Searching among crystals of 5 elements for a given bulk modulus

One at a time, 12 crystals of 5 elements are calculated with PET-OMat-S in UPET 0.3.1 until one has a bulk modulus of 52.56 GPa, within 7.00 GPa. Known values of volume per atom from earlier calculations:

```json
[
  {"candidate": "Al8CoNiPt2Ru4", "structure": "I4/mmm", "volume per atom (Å³)": 13.431},
  {"candidate": "YSc2Ga2InN6", "structure": "Cm", "volume per atom (Å³)": 11.890},
  {"candidate": "Ta4WMoC2N4", "structure": "Cm", "volume per atom (Å³)": 10.819},
  {"candidate": "MgGaInSnN4", "structure": "Pm", "volume per atom (Å³)": 14.070},
  {"candidate": "K2NaAlAsP", "structure": "Ima2", "volume per atom (Å³)": 26.956},
  {"candidate": "AlGaIn8As8P2", "structure": "Pm", "volume per atom (Å³)": 27.789},
  {"candidate": "Mg4CoNiIr10B4", "structure": "P4/m", "volume per atom (Å³)": 12.907},
  {"candidate": "MnAl5Co2PtIr", "structure": "Pm", "volume per atom (Å³)": 12.806},
  {"candidate": "AlGaCo2Cu2Ru2", "structure": "P4mm", "volume per atom (Å³)": 12.512},
  {"candidate": "VMn3Fe4Co4Si4", "structure": "P-43m", "volume per atom (Å³)": 11.077},
  {"candidate": "ZrHfTi4V2Si8", "structure": "Cmmm", "volume per atom (Å³)": 15.073},
  {"candidate": "AlGaIn2As3P", "structure": "Pmm2", "volume per atom (Å³)": 25.713}
]
```

Earlier results for crystals of 5 elements show that those with a larger volume per atom mostly have lower values of bulk modulus. This guides the choice.

1. Calculated first, K2NaAlAsP gives 21.91 GPa.
2. Too low. Moving to a smaller volume per atom, the next candidate is AlGaIn2As3P (25.713 Å³), which yields 57.45 GPa.

That meets the target of 52.56 GPa, and the search stops after two runs.